I need the biaxial strain in the (001) plane at which ZrO2 (P4_2/nmc) has a mean nearest-neighbour distance of 2.092 Å, with a tolerance of 0.001 Å. To find it I ran PBEsol calculations in Quantum ESPRESSO at several settings. Runs are available only at 0, +1, +2 and +3 %.

The first run, at +3 %, gives 2.101 Å. It is known that stretching a crystal usually moves its atoms apart. The value I have is too high, so I stepped to +1 % on the appropriate side and obtained 2.083 Å. The straight line through the last two results meets the target at about +2.0 %. At +2 %, the closest setting, the result is 2.092 Å. That meets the target within tolerance. I ended the search after three runs.